### Strain along [0001] under uniaxial stress needed for a given volume per atom in InAlN2 (P3m1)

The question here is at which strain along [0001] under uniaxial stress the volume per atom of InAlN2 (P3m1) reaches 12.894 Å³, within 0.020 Å³. It is answered with PBE+D3(BJ) calculations in VASP 6.6.1. Calculations for this entry are available only at -3, -1.5, 0, +1.5 and +3 %.

The search begins at 0 %, where the result is 12.986 Å³.

Given that stretching a crystal usually gives it more volume, a result that is too high calls for a move toward -3 %. The run there gives 12.823 Å³.

Taking a straight line through the previous two runs, the target falls at about -1.7 %, and the closest setting that can be used, -1.5 %, produces 12.900 Å³.

The search ends here, since 12.900 Å³ at -1.5 % is within the tolerance. It took three runs.